We searched for the biaxial strain in the (001) plane at which the strain normal to the plane of RbBr (rock salt) equals -0.22 % to within 0.04 %. All runs used PBEsol as implemented in VASP. No setting other than -1.6, -0.8, +0.8 and +1.6 % is accessible to the calculations.

The initial run at +1.6 % resulted in -0.39 %. So far the result is too low. It is known that a crystal that is stretched in a plane usually gets thinner across it. The search therefore moves to -0.8 %. There the value is 0.20 %. Drawing a straight line through the last two results gives about +0.91 % for the target. The closest setting available, +0.8 %, gave -0.20 %. This meets the tolerance. In total, the search required three runs.